We searched among 14 crystals of space group R3m for one with a maximum zone-centre phonon frequency without LO shift of 385.8 cm⁻¹, within 10.0 cm⁻¹, calculating the maximum zone-centre phonon frequency without LO shift with GFN1-xTB in tblite for one candidate at a time.

For each candidate, the mean nearest-neighbour distance obtained in earlier calculations is given in the table below.

```
candidate    mean nearest-neighbour distance (Å)
GaIn4AsP4                                  2.531
HfSi4GeN8                                  1.891
In5B2As3P4                                 2.360
Al2Ga3P5                                   2.415
Al8As5P3                                   2.396
Ga5As4N                                    2.354
Al3In2As3P2                                2.419
AlGa2In2P5                                 2.434
NbMoS4                                     2.447
AlIn4P5                                    2.523
Ga7As3P4                                   2.450
Ga7SbAs5P                                  2.494
Si7Ge3                                     2.436
Ge5Sn2C                                    2.351
```

The choice of candidates was guided by earlier results for crystals of space group R3m, in which a larger mean nearest-neighbour distance mostly goes together with a lower maximum zone-centre phonon frequency without LO shift. For the first candidate, HfSi4GeN8, we obtain a maximum zone-centre phonon frequency without LO shift of 736.5 cm⁻¹. This is above the target, so we turned to a crystal with a larger mean nearest-neighbour distance, namely In5B2As3P4 (2.360 Å), which gives 583.7 cm⁻¹. As the value lies above the target, the search continued with AlIn4P5, which has a larger mean nearest-neighbour distance of 2.523 Å and gives 370.1 cm⁻¹. A straight line through the last two results puts the target at a mean nearest-neighbour distance of about 2.511 Å. Of the candidates left, Ga7SbAs5P comes nearest, with 2.494 Å. It gives 315.6 cm⁻¹. The result for Ga7SbAs5P did not follow the expected trend and moved away from the target, a reminder that the mean nearest-neighbour distance is not all that matters. The search went on from there. As the value lies below the target, the search continued with Al2Ga3P5, which has a smaller mean nearest-neighbour distance of 2.415 Å and gives 403.9 cm⁻¹. Going by a linear estimate through the last two results, the target lies at a mean nearest-neighbour distance near 2.431 Å. Among the remaining crystals, AlGa2In2P5 is closest with 2.434 Å, and it gives 389.8 cm⁻¹. AlGa2In2P5 meets the target with 389.8 cm⁻¹, after six runs in total.